Screening films that contain iron by density of states near the Fermi level

Among 14 films that contain iron, we look for a density of states near the Fermi level of 0.616 states/eV per atom, with a tolerance of 0.030 states/eV per atom. The density of states near the Fermi level is calculated with PBE in GPAW 26.7.0, one crystal after another. Here are the mean nearest-neighbour distances of the candidates, from calculations done before.

| candidate | crystal structure | film | mean nearest-neighbour distance (Å) |
|---|---|---|---|
| Fe2Si(10-10) | P-3m1 | 6.8 Å | 2.368 |
| Fe2NiW2(001) | – | 7 Å, W at the surface | 2.487 |
| FeRu(110) | CsCl type | 8.4 Å | 2.533 |
| FeB(001) | Pnma | 6.0 Å | 1.901 |
| Fe2SiGe(100) | P2_1 | 4.6 Å | 2.346 |
| Fe3Ni2(0001) | R-3m | 4.1 Å | 2.351 |
| FeGe(10-10) | P6/mmm | 10.0 Å | 2.437 |
| Fe2CoCu(110) | Pmmm | 8.3 Å | 2.461 |
| Fe3Si(110) | Fm-3m | 5.9 Å | 2.420 |
| FeSi(10-10) | – | 7 Å, Si at the surface | 2.334 |
| FeCo(010) | Cmmm | 16.2 Å | 2.440 |
| Fe3Pd(111) | Cu3Au type | 8.6 Å | 2.594 |
| Fe2Au3(001) | – | 10 Å, Fe at the surface | 2.744 |
| FeCoB2(010) | Amm2 | 4.3 Å | 1.933 |

The choice is guided by a trend seen in earlier results for films that contain iron: a larger mean nearest-neighbour distance mostly means a higher density of states near the Fermi level.

We start with Fe2Si(10-10), which gives 0.804 states/eV per atom.

Since the value is too high, we move to FeSi(10-10), which has a smaller mean nearest-neighbour distance (2.334 Å). The result is 0.903 states/eV per atom.

The result for FeSi(10-10) moved away from the target, against the rule of thumb. So the mean nearest-neighbour distance is not all that counts. We continue the search. We need a lower value, so we choose FeCoB2(010) with its smaller mean nearest-neighbour distance of 1.933 Å. It gives 0.893 states/eV per atom.

This is too high, so we go to a crystal with a smaller mean nearest-neighbour distance: FeB(001), whose mean nearest-neighbour distance is 1.901 Å. It gives 0.627 states/eV per atom.

This crystal meets the target of 0.616 states/eV per atom, so the search stops after four runs.